The question here is at which biaxial strain in the (001) plane the volume per atom of SrNbO3 (cubic perovskite) reaches 13.38 Å³, within 0.02 Å³. I answered it with PET-MAD-S 1.6 calculations in UPET. We were limited to runs at -1, -0.5, 0, +0.5 and +1 %.

The search begins at -0.5 %. Here the result is 13.08 Å³. So far the result is too low. Since stretching a crystal usually gives it more volume, the next setting should be 0 %. The run with 0 % gives 13.18 Å³. A linear estimate from the last two runs puts the target near +1.00 %. The closest setting I can use is +1 %. The result there is 13.38 Å³. This result is within the tolerance of the target. The search ends here.